At which biaxial strain in the (0001) plane does the band gap of SiSnC2 (P6_3mc) come to 0.92 eV, within 0.01 eV? This was determined from WC calculations in Elk. Each structure had been relaxed with PBE before the present calculations. Only the settings -2.4, -1.6, -0.8 and 0 % are accessible in the present set of runs.

The first run, at 0 %, gives 1.06 eV. -0.8 % was tried next, because the first run, made at the end of the range of settings, gave a value that was too high and left candidates on one side only. It gave 0.99 eV. Linear estimation from the last two results places the target near -1.60 %, so we ran -1.6 %, which yields 0.92 eV. No further settings were tried, as this value falls within the tolerance. The search thus required three runs.